Which pressure gives Cs2LiInI6 (P4/mmm) a lattice parameter c of 11.4886 Å, within 0.0200 Å? Each run is a PBE calculation in SIESTA 5.4.2. Calculations can be done at 0, 0.5, 1 and 2 GPa only.

Starting at 0.5 GPa, the result is 11.8273 Å.

The last result is too high, and pressure usually shortens the lattice parameters. The next run therefore uses 2 GPa and gives 11.4910 Å.

This is within the tolerance, so the search ends.